For AlH3 (R-3c), the question was at which biaxial strain in the (0001) plane its minimum direct gap would equal 3.797 eV, within 0.005 eV. It was answered with HSE06@PBE calculations run in GPAW 26.7.0. Before these calculations, all structures were relaxed with PBEsol. The calculations could be set up only at the following settings: -0.75, 0, +0.75 and +1.5 %.

A first run was made at 0 %, giving 3.783 eV.

The value was below the target. With only one run the direction was unknown, so a second run followed at −0.75 %, giving 3.800 eV. This met the target within the tolerance. In all, two runs were made.